# Finding the biaxial strain in the (001) plane that gives Ba2ZrTiO6 (Fm-3m) a chosen minimum direct gap

In this part I wanted to find out at which biaxial strain in the (001) plane the minimum direct gap of Ba2ZrTiO6 (Fm-3m) reaches 2.058 eV, within 0.020 eV. To answer this I ran calculations with PBE in GPAW. I could only run the calculations at 0, +1.5, +3 and +4.5 %.

For a starting point I chose +4.5 %. This gave 2.007 eV. Since I had started at one end of the range and the result was too low, I could only move in one direction. I chose +1.5 % next, and it gave 2.209 eV. Between +1.5 % and +4.5 % the result passes the target, so I ran +3 % next. This gave 2.104 eV. Neither +3 % nor +4.5 % gives a result within the tolerance of the target, although the target of 2.058 eV lies between their results and the two settings are neighbours. The best I could get was 2.104 eV with +3 %. A straight line between the two results reaches the target at roughly +3.7 %.

The table below lists all of my runs in the order I made them.

```
strain (%)  minimum direct gap (eV)
4.5                           2.007
1.5                           2.209
3                             2.104
```